The question was at which pressure the lattice parameter a of SiGe3O8 (Immm) reached 5.6833 Å, within 0.0010 Å. It was answered with PET-OMat-S calculations in UPET. Runs were available for 0, 1.5, 3, 4.5 and 6 GPa, and only for these.

The search began at 0 GPa, which gave 5.7021 Å.
The result up to this point was too high, and pressure usually shortens the lattice parameters. The search accordingly moved to 3 GPa, where the value was 5.6914 Å.
A further step in the same direction, to 6 GPa, gave 5.6803 Å.
From the last two runs, a linear estimate placed the target near 5.2 GPa. Since 4.5 GPa was the closest available setting, it was used, giving 5.6859 Å.
No setting met the tolerance. The target of 5.6833 Å lay between the results for the neighbouring settings 4.5 GPa and 6 GPa, but neither was close enough. The closest was 4.5 GPa, with 5.6859 Å, and a straight line between the two results reached the target at about 5.2 GPa.